# A worked search: the mean nearest-neighbour distance of crystals of space group Pmmm

Which of 10 crystals of space group Pmmm had a mean nearest-neighbour distance of 2.50 Å, within 0.03 Å? To find out, we calculated the mean nearest-neighbour distance of one candidate at a time, using PBE in VASP.

To guide the search, we used the mean atomic mass, which was already known for all candidates. The table below gives it.

```
candidate   mean atomic mass (u)
MnFeNi5Pt                   74.9
AgPt                       151.5
TiTaSiGe                    82.4
CaPdSO                      48.6
TiAlCoW                     79.4
Al4NiCu2Pt                  61.1
MgCoO2                      28.8
Co2PdPt                    104.8
LiGeB4                      20.5
HfMoO4F2                    47.1
```

Among crystals of space group Pmmm, a higher mean atomic mass had mostly gone together with a larger mean nearest-neighbour distance in earlier results. This pattern helped us decide which candidate to try. We began with TiTaSiGe and obtained a mean nearest-neighbour distance of 2.60 Å. This was too high, so next we chose a crystal with a lower mean atomic mass: MnFeNi5Pt, whose mean atomic mass is 74.9 u. It gave 2.51 Å. This crystal met the target of 2.50 Å within the tolerance, so we stopped.